The pressure at which Sn (diamond) reaches a target maximum zone-centre phonon frequency without LO shift

The aim is to find the pressure that brings the maximum zone-centre phonon frequency without LO shift of Sn (diamond) to 163.0 cm⁻¹ within 2.0 cm⁻¹. We calculate this with MACE-MPA-0 in MACE 0.3.16. We compute this quantity only at 0, 1.5, 3 and 6 GPa.

A first calculation at 0 GPa gives 157.6 cm⁻¹. The search starts at one end of the range, where the value turns out too low. The remaining settings all lie on one side, and the run with 3 GPa returns 171.5 cm⁻¹. A linear estimate from the last two runs puts the target near 1.2 GPa, so we run at 1.5 GPa, the closest available setting, and obtain 162.9 cm⁻¹. The result meets the tolerance, and no further runs are needed.